### Tuning the entropy at 298 K of BP (zinc blende) by pressure

For BP (zinc blende), we look for the pressure that gives an entropy at 298 K of 10.37 J/(K·mol of atoms) within 0.05 J/(K·mol of atoms), using PET-OMAD-S calculations in UPET. We restrict the calculations to the settings 0, 5, 10 and 20 GPa, since the setup admits no others.

At 0 GPa, the first calculation yields 10.76 J/(K·mol of atoms).

The first run uses the outermost setting and returns a value that is too high, so every remaining candidate lies on one side of it. The next run uses 5 GPa and gives 10.49 J/(K·mol of atoms).

The direction is right and the step too small. We run next at 10 GPa, which yields 10.26 J/(K·mol of atoms).

Neither 5 GPa nor 10 GPa gives a result within the tolerance, although the target of 10.37 J/(K·mol of atoms) lies between them and no setting exists in between. The closer of the two is 10 GPa with 10.26 J/(K·mol of atoms). Drawing a straight line between both results, we estimate 7.6 GPa.